A sequence of runs with rSCAN in Quantum ESPRESSO is carried out to identify the biaxial strain in the (110) plane at which the band gap of Cs2RbF3 (I4/mmm) equals 5.54 eV within 0.01 eV. Prior to these calculations, the structures were relaxed with PBE. The settings considered here are restricted to -1.2, 0, +1.2 and +2.4 %.

Starting at -1.2 %, the calculation gives 5.77 eV. The first calculation used the setting at one end of the range and gave a value above the target. The search was accordingly restricted to the remaining side, where 0 % yielded 5.74 eV. Although the value moved toward the target, it did not reach it, and the search is continued at +1.2 %, which gives 5.64 eV. A straight line through the last two runs reaches the target at about +2.4 %. The nearest available setting, +2.4 %, gives 5.54 eV. With this value, the target of 5.54 eV is met within the tolerance, so the search was ended after four runs.

A complete list of the runs, arranged chronologically, is given in the following table.

```
strain (%)  band gap (eV)
-1.2                 5.77
0                    5.74
1.2                  5.64
2.4                  5.54
```